At which pressure does Al2B2SbN3 (Amm2) have a mean nearest-neighbour distance of 1.641 Å? A deviation of up to 0.001 Å is accepted. The search uses LDA calculations run in CP2K. No runs can be made at settings other than 0, 2, 4, 6 and 8 GPa.

The search starts at 8 GPa. The result is 1.628 Å. Status: the value is too low. Known relation: pressure usually brings the atoms closer together. Next setting: 4 GPa. Result: 1.636 Å. Drawing a straight line through the last two runs puts the target at about 1.5 GPa. The run is made at 2 GPa, as close as possible. It gives 1.641 Å. The target of 1.641 Å is met within the tolerance. The search stops here.